**Screening of films that contain cadmium for a chosen surface energy**

Goal: a surface energy of 0.353 J/m² (tolerance 0.020 J/m²) among 10 films that contain cadmium. Method: SevenNet-l3i5 in SevenNet, one candidate per run.

The mean nearest-neighbour distance of each candidate is known from earlier calculations and is listed below.

| candidate | crystal structure | film | mean nearest-neighbour distance (Å) |
|---|---|---|---|
| Mg3Cd3Te2SeS3(10-10) | P31m | 19.5 Å | 2.54 |
| Cd2SnO4(010) | Pbam | 5.0 Å | 2.11 |
| Cd2PCl(11-20) | R3m | 4.3 Å | 2.48 |
| CdSb(010) | Pbca | 4.1 Å | 2.87 |
| CdGeN2(11-20) | R3m | 5.0 Å | 1.91 |
| MnCdS2(100) | Pmn2_1 | 6.1 Å | 2.40 |
| MnCdTe2(11-20) | R3m | 6.9 Å | 2.73 |
| ScInCdO4(11-20) | R3m | 3.5 Å | 2.07 |
| ZnCdTeSe(11-20) | R3m | 4.4 Å | 2.52 |
| Zn2CdS3(100) | Cmc2_1 | 5.9 Å | 2.33 |

I guide the choice by a trend seen in earlier results for films that contain cadmium: those with a larger mean nearest-neighbour distance mostly have a lower surface energy.

Starting candidate: Cd2SnO4(010), result 0.759 J/m².

To bring the value down, I picked Mg3Cd3Te2SeS3(10-10), with a larger mean nearest-neighbour distance (2.54 Å), and got 0.259 J/m².

The two latest results, joined by a straight line, point to a mean nearest-neighbour distance of roughly 2.46 Å. I chose Cd2PCl(11-20), whose mean nearest-neighbour distance of 2.48 Å is closest, and got 0.164 J/m².

For Cd2PCl(11-20) the value moved the wrong way, so the mean nearest-neighbour distance is only a rough guide. The search continued. Since the value falls short of the target, I took Zn2CdS3(100), whose mean nearest-neighbour distance is smaller at 2.33 Å. The result was 0.375 J/m².

A straight line through the last two results puts the target at a mean nearest-neighbour distance of about 2.35 Å. Of the remaining candidates, MnCdS2(100) comes nearest (2.40 Å), and it gave 0.345 J/m².

That matches the target of 0.353 J/m² within the tolerance, so this is the crystal I was after.